# Finding the biaxial strain in the (0001) plane that gives SnS2 (R-3m) the volume per atom we want

Here is how I looked for the biaxial strain in the (0001) plane that brings the volume per atom of SnS2 (R-3m) to 23.41 Å³, within 0.04 Å³. All runs used rVV10 in the unnamed code. Only -1.6, -0.8, 0, +0.8 and +1.6 % are available as settings for these runs.

I started at 0 %, which gave 23.62 Å³. With the current value too high, and given that stretching a crystal usually gives it more volume, the sensible next step was −1.6 %. It produced 23.21 Å³.

From a linear estimate through the last two runs, the target should be at about −0.82 %. At −0.8 %, the nearest available setting, the result was 23.42 Å³. Since that falls inside the tolerance, no further runs were needed. In total it took three runs.